# Which share of Ba replaced by Sr brings BaO (NiAs type) to the wanted static permittivity

I searched for the share of Ba replaced by Sr at which the static permittivity of BaO (NiAs type) is 22.1, give or take 0.6, using PBEsol in the unnamed code. For the setting itself, the options are limited to 0, 33.3, 66.7, 83.3 and 100 %.

The first run, at 83.3 %, gave 16.5. Too low, but with only one run I couldn't tell which way to move. A second run at 100 % gave 14.9. From a linear estimate through the last two runs, the target should be at about 25 %. At 33.3 %, the nearest available setting, the result was 22.0. This lands close enough to the target of 22.1, and the search ended after three runs.